Which of the crystals of space group P-3m1 has the wanted Debye temperature

Which of 15 crystals of space group P-3m1 has a Debye temperature of 306 K, within 10 K? We calculate the Debye temperature one candidate at a time with SevenNet-l3i5 in SevenNet 0.13.0.

Earlier calculations supply the mean nearest-neighbour distance for all candidates. We list them in the table below.

| candidate | mean nearest-neighbour distance (Å) |
|---|---|
| AlIn2Cu3O6 | 1.9219 |
| AlInCu2O4 | 1.9122 |
| AlGaIn2O4 | 2.0700 |
| ScGa3Cu4O8 | 1.9045 |
| Cr3NiPb4 | 2.7922 |
| Ag8OF3 | 2.4264 |
| SrCa2P2 | 2.9296 |
| Cu5AuSn6 | 2.6430 |
| Sr3ZrNb2O9 | 2.2199 |
| Pb3Te2S | 3.1583 |
| Co3Ni2Ru | 2.4834 |
| Al3Te2S | 2.7526 |
| Ga2InBiO6 | 2.0341 |
| LaTiAl2O6 | 1.9344 |
| CaAl2C2 | 2.1882 |

Among crystals of space group P-3m1, a larger mean nearest-neighbour distance mostly goes with a lower Debye temperature, according to earlier results. This guides our choice of candidates.

1. The search begins with CaAl2C2 and obtains 765 K.
2. We need a larger mean nearest-neighbour distance and take Pb3Te2S, with 3.1583 Å. It returns 171 K.
3. Fitting a straight line to the last two results places the target at a mean nearest-neighbour distance of about 2.9378 Å. SrCa2P2, at 2.9296 Å, is the closest of those left, and its result is 308 K.

The result satisfies the target 306 K, so the search ends here. It takes three runs.